## Finding the biaxial strain in the (001) plane at which CoGe (C2/m) has the wanted density of states near the Fermi level

We want to find the biaxial strain in the (001) plane at which the density of states near the Fermi level of CoGe (C2/m) comes to 0.624 states/eV per atom, to within 0.004 states/eV per atom, using PBE calculations in SIESTA. The crystal structures were relaxed beforehand with PBEsol, a different method from the one used for these values. We can run the calculation at -1.2, 0, +1.2 and +2.4 %, but not at settings between these values.

At 0 %, the starting point, the result is 0.558 states/eV per atom. The result falls short of the target, but one run alone cannot show which way to move. We therefore ran +1.2 %, which gives 0.584 states/eV per atom. Taking a straight line through the last two runs, we expect the target near +3.0 %. The run at +2.4 %, the nearest setting available, gives 0.626 states/eV per atom. This result is inside the tolerance, so the search is complete.

Here is the full list of runs described in this section, in the order in which they were carried out.

```
strain (%)  DOS within 0.2 eV of the Fermi level (states/eV per atom)
0                                                               0.558
1.2                                                             0.584
2.4                                                             0.626
```